Which of 11 zirconium-doped crystals that contain oxygen comes to a change in volume per atom of 2.593 %, within 0.090 %, is found by calculating the candidates one after another with MACE-MPA-0 in MACE.

The starting point is the distance to the site's neighbours of each candidate, which earlier calculations have already supplied:

| candidate | crystal structure | defect | mean distance to neighbours (Å) |
|---|---|---|---|
| SnO2 | P4_2/mnm | Zr-doped, cell of 24 atoms | 2.1147 |
| Al3GaO6 | R3 | Zr-doped, cell of 40 atoms | 2.1042 |
| BaSrTi2O6 | Cm | Zr-doped, cell of 30 atoms | 2.1052 |
| TiO2 | Pbca | Zr-doped, cell of 48 atoms | 2.1020 |
| HfTiO4 | P2_12_12 | Zr-doped, cell of 24 atoms | 2.1226 |
| LaTiO3 | Pnma | Zr-doped, cell of 40 atoms | 2.1153 |
| AlGaO3 | R32 | Zr-doped, cell of 40 atoms | 2.1056 |
| Ba2SrTi3O9 | Cm | Zr-doped, cell of 30 atoms | 2.0608 |
| HfTiPb2O6 | Amm2 | Zr-doped, cell of 40 atoms | 2.1226 |
| LaYTa2O8 | C2 | Zr-doped, cell of 24 atoms | 2.0564 |
| LaY2ScO6 | R3 | Zr-doped, cell of 30 atoms | 2.1536 |

Previous results for zirconium-doped crystals that contain oxygen point to a pattern. Those with a larger distance to the site's neighbours tend to have a smaller change in volume per atom, and this pattern steers the search.

The first candidate is Zr-doped Ba2SrTi3O9, whose change in volume per atom comes out at 2.422 %. Since the value falls short, the search moves to Zr-doped LaYTa2O8, whose distance to the site's neighbours of 2.0564 Å is smaller. It gives 2.558 %. With this, the target of 2.593 % is met within the tolerance, and the search among the crystals is over.